On the share of Sn replaced by Pt required for a specified density in SnS2 (CdI2 type)

The aim is to determine the share of Sn replaced by Pt at which the density of SnS2 (CdI2 type) reaches 5.7 g/cm³ to within 0.2 g/cm³. The question is addressed through calculations with r2SCAN+D3(BJ)-ATM+SOC in the unnamed plane-wave code. Runs were possible at 0, 25, 50, 75 and 100 % only, and the discussion below is confined to these settings.

At 75 %, the initial calculation yields a value of 6.6 g/cm³. As the value exceeds the target and the direction of change is not yet known, a second run is carried out at 100 %. It gives 7.5 g/cm³. From the last two runs, a linear estimate gives about 50 %. Of the available settings, 50 % lies closest, and it yields 5.8 g/cm³. The deviation from the target is within the tolerance. The search is accordingly complete after three runs.